The question: at which shear strain between [001] and [110] does the mean nearest-neighbour distance of CdTe (zinc blende) reach 2.835 Å, within 0.001 Å? We answer it with MACE-MPA-0+D3(BJ) calculations in MACE. Only 0, +1.5, +3 and +4.5 % can be used as settings.

The search begins at +3 %, where the value is 2.829 Å. The value is too low. We do not yet know the direction, so we try 0 %. This gives 2.835 Å. The result lies within the tolerance, so the search is over.